**Biaxial strain in the (0001) plane needed for a chosen volume per atom in ZnSnN2 (R3m)**

Which biaxial strain in the (0001) plane brings the volume per atom of ZnSnN2 (R3m) to 13.9 Å³ within 0.1 Å³? Runs with r2SCAN+rVV10 in VASP answer this. The available settings are -2, -1, 0, +1 and +2 %. No other settings can be run.

We start at 0 %. The result is 13.5 Å³. So far the result is too low. We know that stretching a crystal usually gives it more volume. This points to +1 %, which gives 13.7 Å³. From the last two runs, a straight line hits the target at roughly +2.0 %. At +2 %, the closest setting, the result is 13.9 Å³. That is close enough to 13.9 Å³. The search stops after three runs.